Here the task is to find the biaxial strain in the (10-10) plane that brings the volume per atom of SiSn7 (P3m1) to 34.271 Å³, with a tolerance of 0.070 Å³. The runs are done with PBE in the unnamed plane-wave code. For this question I work with the settings -0.75, 0, +0.75 and +1.5 % only, because those are the ones at which a run can be done.

The first run, at 0 %, gives 34.478 Å³. So far the result is too high, and I know that stretching a crystal usually gives it more volume. That points me to -0.75 %. It gives 34.131 Å³. The target 34.271 Å³ lies between the results for -0.75 % and 0 %, which are neighbouring settings, but neither is close enough. The nearer of the two is -0.75 %, with 34.131 Å³. A straight line between them would reach the target at about -0.45 %.